Searching crystals of three elements for a wanted Sommerfeld coefficient

Using PBEsol+DMFT in w2dynamics, we calculate the Sommerfeld coefficient of 10 crystals of three elements, one at a time, until we find one at 7.090 mJ/(K²·mol of atoms) within 0.300 mJ/(K²·mol of atoms). The crystal structures had been relaxed beforehand with r2SCAN. The calculations assume a paramagnet at 600 K. For each candidate, the quasiparticle mass enhancement is already known from earlier calculations. The values are collected in the following table.

```
candidate  structure  mass enhancement
Ti2GaC          R-3m              1.10
LaNiO3          R-3c              2.63
Sr3V2O7       I4/mmm              1.70
TiAlCu2       P4/mmm              1.40
AlCoGe          Imma              1.21
TiAlN2          R-3m              1.25
TaNbC2         P-6m2              1.03
Co2Ni5Pt      I4/mmm              3.00
Al5CoRu4      P4/mmm              1.23
VIr2W           Imma              1.11
```

Among crystals of three elements, a larger quasiparticle mass enhancement usually goes with a larger Sommerfeld coefficient, according to earlier results. This helps us decide which candidate to try next.

Starting with Sr3V2O7, we find a Sommerfeld coefficient of 1.328 mJ/(K²·mol of atoms). The value lies below the target, so we turn to LaNiO3, whose quasiparticle mass enhancement of 2.63 is larger. It comes out at 1.985 mJ/(K²·mol of atoms). That is too low, so next we take a crystal with a larger quasiparticle mass enhancement: Co2Ni5Pt, whose quasiparticle mass enhancement is 3.00. It gives 25.049 mJ/(K²·mol of atoms). So the search ends without a match. Going by the results so far and the rule that guided the search, the crystal we want should have a quasiparticle mass enhancement between 2.63 and 3.00, but none of the untried candidates falls in that range. The closest result was that of LaNiO3, at 1.985 mJ/(K²·mol of atoms).